This search looks for the share of Ge replaced by Si that brings the lattice parameter a of Ge (diamond) to 5.7603 Å. A deviation of up to 0.0100 Å is accepted. All runs use PBE in VASP. Calculations could be carried out at 0, 12.5, 50, 75 and 100 % and at no other settings.

We begin at 12.5 %. The result is 5.7142 Å. This is too low. One run does not show which direction to go, so a second run is made at 0 %. It gives 5.7574 Å. This value meets the target of 5.7603 Å within the tolerance. The search is complete.